## Dependence of the mean nearest-neighbour distance of Cd4TeSeS2 (P3m1) on strain along [0001] under uniaxial stress

For Cd4TeSeS2 (P3m1), the strain along [0001] under uniaxial stress is sought at which the mean nearest-neighbour distance comes to 2.5632 Å, with a tolerance of 0.0020 Å. The runs are Stillinger-Weber calculations performed in LAMMPS. Calculations can be carried out only at -3, -2, -1 and 0 %.

A first calculation at 0 % gives 2.5790 Å. The current value is too high. It is known that stretching a crystal usually moves its atoms apart. The search therefore moves to -2 %, which yields 2.5595 Å. Since the results at -2 % and 0 % bracket the target, an intermediate setting, -1 %, is chosen next. The value there is 2.5699 Å. The target, 2.5632 Å, lies between the results for -2 % and -1 %, which are neighbouring settings, but neither result is within the tolerance. The closest is -2 %, with 2.5595 Å. A linear interpolation between the two results reaches the target at about -1.6 %.